**Finding the biaxial strain in the (0001) plane that gives W2Mo2Se5S3 (P3m1) a chosen minimum direct gap**

Which biaxial strain in the (0001) plane gives W2Mo2Se5S3 (P3m1) a minimum direct gap of 0.932 eV, within 0.020 eV? We answer this with PBE calculations in SIESTA 5.4.2. The structures come from an earlier relaxation with PBE+D3(BJ). We treat the settings as a discrete list: -1.6, -0.8, 0, +0.8 and +1.6 %. A run at any value outside this list is not possible.

Our first setting is 0 %. It gives 1.027 eV. Too high. With only one run we lack a direction, so we calculate at +1.6 % and find 0.850 eV. If we draw a straight line through the last two results, it hits the target near +0.86 %. At +0.8 %, the nearest setting, we obtain 0.934 eV. With this value inside the tolerance, the search is complete after three runs.